We set out to find which biaxial strain in the (001) plane gives Zr5HfAgAu2 (Fmm2) a density of 10.135 g/cm³, within 0.010 g/cm³, by calculating with PBEsol in VASP. Only certain settings are open to the calculations here, namely 0, +1.5, +3 and +4.5 %.

At 0 %, the starting point, the result is 10.285 g/cm³. So far the value is too high. Since stretching a crystal usually lowers its density, the next setting to try is +3 %, which gives 10.133 g/cm³. Close enough to the target of 10.135 g/cm³, that result ends the search. An interpolation between the runs places the exact value of 10.135 g/cm³ at about +2.96 %.